In this example we search 12 crystals of three elements for one with a band gap of 8.0 eV, within 0.2 eV. Each candidate's band gap is calculated in turn with PBE+D4 in VASP 6.6.1. Before these calculations, the crystal structures were relaxed with a different method, PBEsol. The following table gives the mean atomic mass of each candidate. These values are already known.

```
candidate          mean atomic mass (u)
ZnHgSe2 (P6_3mc)                    106
KBeN (Cmce)                          21
BeAgN (P2_1/c)                       44
SrAl2Si2 (P-3m1)                     40
NaLi4F5 (I4/mmm)                     15
K2HgAs (P6_3/mmc)                    88
Mg3ZnO4 (P3m1)                       25
Cs3GaCl6 (Fm-3m)                     68
BeInN (P2_1/c)                       46
SrCd2Ag (P4/mmm)                    105
MgCdTe2 (P3m1)                       98
CsAg3S2 (C2/m)                       87
```

Among crystals of three elements, a higher mean atomic mass has mostly gone with a smaller band gap in earlier results, and this helps us decide what to try next.

The search starts with BeInN, for which we obtain 0.0 eV. Since the value is too low, we look for a lower mean atomic mass. NaLi4F5 has 15 u, and its result is 8.0 eV. That falls within the tolerance, so the search among the crystals is complete.